At what strain along [0001] under uniaxial stress does the uniaxial stress of Cr3Mo3Si2 (R32) reach 7.038 GPa, to within 0.800 GPa? We answer this with calculations using PBE in CP2K. The settings at which a run can be made are -3, -1.5, +1.5 and +3 %, and none besides.

At +3 % the calculation gives 8.717 GPa.

As the current value is too high and more stretching needs more tensile stress, the search moves to -1.5 %. This gives -4.818 GPa.

The target lies between the results at -1.5 % and +3 %, so the next run is at +1.5 %, between the two. It gives 4.530 GPa.

Between +1.5 % and +3 % there are no further settings, and although their results straddle 7.038 GPa, neither is close enough. We report +3 % as the closest, at 8.717 GPa. Drawing a straight line between the two results, the target would be met at about +2.4 %.